Finding the biaxial strain in the (001) plane at which Ba2HfTiO6 (Fm-3m) has the desired maximum zone-centre phonon frequency without LO shift

This search concerns Ba2HfTiO6 (Fm-3m): which biaxial strain in the (001) plane brings its maximum zone-centre phonon frequency without LO shift to 807.02 cm⁻¹, within 4.00 cm⁻¹? Each run is a calculation with PBEsol in VASP. The available settings are limited to -3, -2, -1 and 0 %, and no runs can be made at other values.

The first run, at 0 %, gives 788.46 cm⁻¹.

The first value, obtained at the extreme setting, falls short of the target. Only one side is left open, and the next run, with -1 %, gives 809.04 cm⁻¹.

Since this is within the tolerance, the search is closed, having taken two runs in total.

Interpolating between the runs gives about -0.90 % for a value of exactly 807.02 cm⁻¹.